# Screening crystals that contain ruthenium for a target Debye temperature

Calculations with UPET 0.3.1 at the PET-MAD-S 1.6 level were carried out candidate by candidate to find which of 15 crystals that contain ruthenium has a Debye temperature of 591 K within 10 K.

For each candidate, the table below gives the volume per atom obtained in earlier calculations.

```
candidate   structure  volume per atom (Å³)
Ti3Al2RuN2       P3m1                13.015
Ru2SiGe       Heusler                12.990
Ta4RuOs3           C2                15.979
Cu2RuMo        P4/mmm                13.249
Al2CuRu          Cmmm                13.034
Nb2RuMo        P4/mmm                16.339
Al6CuRu2         C2/m                13.779
TiRuCN             Cm                10.023
RuOsAs4          P2/m                17.109
Sc3Ru2         P6_3/m                19.810
ThLaRu6B4      P6/mmm                13.551
AlCuRu2       Heusler                12.986
RuGe2          I4/mcm                15.448
TiTaRu2       Heusler                15.255
Al4RuOs        P2_1/c                13.922
```

Earlier results for crystals that contain ruthenium show that those with a larger volume per atom mostly have a lower Debye temperature. This guides the choice among the candidates.

The search starts with Ta4RuOs3, which yields a Debye temperature of 297 K. As the result is too low, TiRuCN was taken next because of its smaller volume per atom, 10.023 Å³, and it gives 588 K. The search therefore ends with this crystal, which is the one that was sought.